### Finding the biaxial strain in the (0001) plane at which AlN (wurtzite) reaches a given density

The target is a density of 3.144 g/cm³ for AlN (wurtzite), with a tolerance of 0.009 g/cm³. The setting to be varied is the biaxial strain in the (0001) plane. All runs use PBE in Quantum ESPRESSO 7.5. Runs are possible at -2, -1, 0, +1 and +2 %, and at no other setting.

The first run, at 0 %, gives 3.189 g/cm³.

So far the result is too high. It is known that stretching a crystal usually lowers its density. The search therefore moves to +1 %. The value there is 3.144 g/cm³.

The target of 3.144 g/cm³ is thus met. The search required two runs.